We have 12 crystals of three elements and want one with an effective electron mass of 0.33 mₑ, give or take 0.02 mₑ. The effective electron mass is calculated with PBE, using GPAW, for one crystal at a time. Keep in mind that the structures were not relaxed with the same method: the relaxation was done with r2SCAN. Earlier calculations provide the band gap for all candidates, listed here.

\begin{tabular}{lr}
\hline
candidate & band gap (eV) \\
\hline
Mg4HgTe5 (I-4) & 1.60 \\
B2PN (P3m1) & 0.61 \\
PbClF (P4/nmm) & 3.41 \\
ZrP2S6 (Fdd2) & 2.00 \\
Ge2SnO6 (C222) & 2.59 \\
Cd4H5F3 (P-43m) & 0.82 \\
Mg3TeSe2 (P6\_3mc) & 1.64 \\
ZnGeO3 (R3c) & 1.77 \\
NaBrO3 (R3m) & 3.52 \\
Mg4Se3S5 (P1) & 0.32 \\
Mg3Zn5Te8 (Pm) & 1.51 \\
Li6BiSb (P4/mmm) & 0.35 \\
\hline
\end{tabular}

The search is guided by a trend seen in earlier results for crystals of three elements, where a larger band gap mostly goes with a larger effective electron mass.

1. The search starts at ZrP2S6, and the effective electron mass we obtain is 1.65 mₑ.
2. That is too high, so we turn to a crystal with a smaller band gap: Mg4Se3S5, with 0.32 eV. It gives 0.18 mₑ.
3. From the last two results, a straight line suggests a band gap of roughly 0.49 eV. Among the candidates still open, B2PN is closest with 0.61 eV. It gives 0.41 mₑ.
4. A straight line through the last two results puts the target at a band gap of about 0.51 eV. Of the candidates left, Li6BiSb comes nearest, with 0.35 eV, and it gives 0.32 mₑ.

That is within the tolerance, so this crystal is the one we wanted.